## Finding a crystal with a target effective electron mass among crystals that contain zirconium

To find an effective electron mass of 1.11 mₑ, within 0.03 mₑ, among 11 crystals that contain zirconium, I ran LDA+U calculations in SIESTA for one candidate after another.

For each candidate, the band gap from earlier calculations is as follows.

| candidate | structure | band gap (eV) |
|---|---|---|
| CaZrPb2O6 | P4mm | 1.01 |
| Ba3ZrHf2O9 | Cmmm | 3.31 |
| ZrTiPb2O6 | Pmm2 | 2.38 |
| ZrTiSn2O6 | P4mm | 1.50 |
| ZrZnO3 | R-3 | 3.95 |
| Ba3ZrSn2O9 | Cmmm | 2.10 |
| ZrTiPb2O6 | I4/m | 2.24 |
| ZrTiSnPbO6 | R3m | 2.23 |
| Zr2TiSnO8 | I-4m2 | 3.35 |
| ZrHfTiGeO8 | P2 | 3.30 |
| Sr2ZrSnO6 | I4/m | 3.99 |

Among crystals that contain zirconium, a larger band gap has generally gone together with a larger effective electron mass in earlier results. The selection here is guided accordingly. The first candidate is CaZrPb2O6, with a calculated effective electron mass of 0.31 mₑ. Too low, so ZrTiPb2O6 (Pmm2) was next, as its band gap of 2.38 eV is larger. The result was 0.30 mₑ. For ZrTiPb2O6 (Pmm2), the outcome departed from the target instead of approaching it, indicating that the band gap is only a rough guide. Since the result is below the target, I chose a crystal with a larger band gap, namely ZrZnO3 (3.95 eV), which gave 2.24 mₑ. A linear estimate from the last two results points to a band gap near 3.04 eV. The closest remaining candidate is ZrHfTiGeO8, at 3.30 eV, which gives 1.09 mₑ. The result agrees with 1.11 mₑ, which identifies this crystal as the one sought.